## Screening crystals of space group R-3m that contain selenium for a given band gap

We searched 10 crystals of space group R-3m that contain selenium for one with a band gap of 0.97 eV, to within 0.04 eV. Candidates were calculated one after the other with rVV10 in VASP.

The following table lists the volume per atom of each candidate, taken from earlier calculations.

| candidate | volume per atom (Å³) |
|---|---|
| MgGa2Se4 | 25.2 |
| GeSe | 25.3 |
| MgAl2Se4 | 24.9 |
| Bi2TeSe2 | 32.1 |
| HfSe2 | 26.5 |
| Hg2SeS | 23.8 |
| GeSb2Se4 | 26.2 |
| MgSc2Se4 | 28.1 |
| Ga2TeSe2 | 24.9 |
| Sc2TeSe2 | 27.0 |

The choice is guided by earlier results for crystals of space group R-3m that contain selenium: those with a larger volume per atom mostly also have a larger band gap. The search begins with HfSe2. Its band gap is 0.38 eV. The value lies below the target. A crystal with a larger volume per atom is therefore next: MgSc2Se4, whose volume per atom is 28.1 Å³. It gives 1.41 eV. A straight line through the last two results puts the target at a volume per atom of about 27.4 Å³. Of the candidates left, Sc2TeSe2 comes nearest (27.0 Å³), and it gives 0.97 eV. With this result, the crystal is identified after three runs.